Finding the biaxial strain in the (111) plane that gives CdS (zinc blende) the wanted volume per atom

Task: find the biaxial strain in the (111) plane at which the volume per atom of CdS (zinc blende) reaches 25.314 Å³, within 0.040 Å³. We answer this with PBEsol calculations in VASP. Pick the setting from this list: -1, 0, +1 and +2 %. Other values cannot be run.

We start at 0 %. The result is 24.805 Å³.
So far the result is too low. We use a known fact here: stretching a crystal usually gives it more volume. This points to +1 %, which gives 25.073 Å³.
A linear estimate from the last two runs gives about +1.9 %. The nearest setting available is +2 %. There we get 25.340 Å³.
We are close enough to 25.314 Å³ now, so we stop. In total we made three runs.